Which of 13 crystals that contain titanium has a density of states near the Fermi level of 0.32 states/eV per atom, within 0.03 states/eV per atom? Candidates are calculated one after another with vdW-DF-C09 in SIESTA 5.4.2.

From previous calculations, the mean nearest-neighbour distance is available for each candidate. These values are given below.

| candidate | mean nearest-neighbour distance (Å) |
|---|---|
| TiAlNi6 (Pmm2) | 2.4771 |
| Ti2FeTe3Se (Cm) | 2.6060 |
| ZrTiGe2 (Cmmm) | 2.6492 |
| ZrTi3N4 (Pm-3m) | 2.1635 |
| TiWO4 (I-4m2) | 1.9548 |
| TiAg (P4/nmm) | 2.8297 |
| TiNbPb2O6 (P4/mmm) | 2.1385 |
| HfTiWN3 (Imm2) | 2.1433 |
| TiGaNi2 (Heusler) | 2.5284 |
| HfTi3CN3 (Amm2) | 2.1335 |
| TiAlNi2 (Heusler) | 2.5337 |
| Ti2Ni (antifluorite) | 2.4966 |
| HfTiN2 (Pmmn) | 2.1688 |

Among crystals that contain titanium, a larger mean nearest-neighbour distance has mostly been found together with a higher density of states near the Fermi level in earlier calculations, and the search is guided accordingly.

The search starts with TiAlNi2, for which 0.85 states/eV per atom is obtained.

Since the value is too high, HfTiN2 is calculated next for its smaller mean nearest-neighbour distance of 2.1688 Å. The result is 0.30 states/eV per atom.

With 0.30 states/eV per atom, HfTiN2 meets the target of 0.32 states/eV per atom. In all, two runs were made.